Calculations with r2SCAN, performed in the unnamed code, are used to determine the pressure at which the minimum direct gap of Al4GaAsP4 (R3m) equals 2.58 eV to within 0.01 eV. Calculations are available only at the following settings: 0, 2, 4, 6 and 8 GPa.

The search begins at 0 GPa, where the result is 2.27 eV.
The initial calculation was made at an extreme setting and produced a value below the target. This leaves only settings on one side, and the search proceeds to 4 GPa, for which the result is 2.46 eV.
The last two results, joined by a straight line, point to about 6.5 GPa. Calculation at the nearest available setting, 6 GPa, returns 2.54 eV.
The direction of the last step was correct, but its size was insufficient. At 8 GPa, further along, the result is 2.61 eV.
The search ends without a setting that satisfies the tolerance. Between the neighbouring settings 6 GPa and 8 GPa the result passes the target of 2.58 eV, but neither is close enough. The best available is 8 GPa, at 2.61 eV. Linear interpolation places the target at about 7.1 GPa.

The table that follows lists each of the runs described above, ordered as they were performed.

| pressure (GPa) | minimum direct gap (eV) |
|---|---|
| 0 | 2.27 |
| 4 | 2.46 |
| 6 | 2.54 |
| 8 | 2.61 |